At which biaxial strain in the (010) plane does the volume per atom of CaZrTiPbO6 (Pm) equal 13.83 Å³, within 0.02 Å³? Calculations with PBEsol in Quantum ESPRESSO 7.5 settle it. Only 0, +1, +2 and +3 % can be used. Other settings are not available for runs.

First run: at 0 %, the value is 13.34 Å³.

The value so far is too low. It is known that stretching a crystal usually gives it more volume. The next setting is therefore +1 %. It gives 13.50 Å³.

A straight line through the last two runs reaches the target at about +3.1 %. The nearest available setting is +3 %. It gives 13.82 Å³.

The target is met. The search ends here, after three runs.